**Matching a required band gap within a set of crystals of space group I-4m2**

A band gap of 0.9 eV, with a tolerance of 0.1 eV, is to be found among 13 crystals of space group I-4m2. Each candidate is calculated separately with r2SCAN in VASP.

For each candidate, formation energy is already known from earlier calculations and is listed here:

\begin{tabular}{lr}
\hline
candidate & formation energy (eV/atom) \\
\hline
TlAuSe2 & -0.02 \\
YAlIn2N4 & -0.67 \\
ZrHfO4 & -3.83 \\
LiLaNb2O7 & -3.13 \\
Ge4SnPb & 0.13 \\
SnSb2Te4 & -0.07 \\
Cd3TeS2 & -0.69 \\
AlGa2SbAs2 & -0.41 \\
AlGa2As2N & -0.31 \\
Au4IN & 0.55 \\
GaIn2Sb2As & -0.27 \\
In2CuAsSe2 & -0.50 \\
NbGaO4 & -2.54 \\
\hline
\end{tabular}

Among crystals of space group I-4m2, band gap mostly falls as formation energy rises according to earlier results. This trend was used to pick the next candidate.

The search begins with AlGa2SbAs2. Its band gap comes out as 0.7 eV.

To bring the result up, YAlIn2N4 was tried, having a lower formation energy of -0.67 eV/atom. It gives 0.5 eV.

The result for YAlIn2N4 moved away from the target, against the rule of thumb, so formation energy is evidently not all that matters. The search is continued. To bring the result up, Cd3TeS2 was tried, having a lower formation energy of -0.69 eV/atom. It gives 1.0 eV.

The result lies within tolerance, so this is the crystal being searched for.